Matching a wanted ionisation energy within films that contain carbon

The aim is to find, among 12 films that contain carbon, one with an ionisation energy of 5.00 eV to within 0.03 eV. Each candidate is calculated in turn with PBE+D3(BJ) in CP2K 2026.2. The crystal structures had been relaxed with PBE before these calculations. Known values of the band gap, from earlier calculations, are as follows:

| candidate | crystal structure | film | band gap (eV) |
|---|---|---|---|
| Al2Ga2C3(11-20) | R-3m | 6.7 Å | 1.188 |
| Cs2C2SN2O(100) | – | 8 Å, O at the surface | 4.145 |
| SiPbC2(11-20) | P3m1 | 3.4 Å | 0.826 |
| SnC(11-20) | wurtzite | 5.4 Å, H-capped | 3.024 |
| Ga2CS(11-20) | R3m | 3.5 Å | 1.524 |
| In2TeC(11-20) | R3m | 6.0 Å | 0.283 |
| Cs2TeC2SN2(100) | – | 8 Å, Te at the surface | 3.575 |
| GeSn4C3(11-20) | R3m | 7.5 Å | 0.399 |
| Si3C(11-20) | P3m1 | 6.8 Å | 0.201 |
| Cs2SeC2SN2(100) | – | 8 Å, Se at the surface | 3.804 |
| BaMgC2O6(11-20) | R-3m | 5.1 Å | 3.931 |
| CsCSN(100) | – | 8 Å, S at the surface | 4.026 |

Among films that contain carbon, a larger band gap has mostly gone with a higher ionisation energy in earlier results, and the search uses this as a guide.

First, GeSn4C3(11-20): the result is 4.66 eV.

To raise the value, the next candidate has a larger band gap. This is Ga2CS(11-20) at 1.524 eV, giving 5.45 eV.

A linear estimate from the last two results gives a band gap of about 0.883 eV. The closest remaining candidate is SiPbC2(11-20), at 0.826 eV, which yields 4.98 eV.

With this, the crystal that was looked for is found.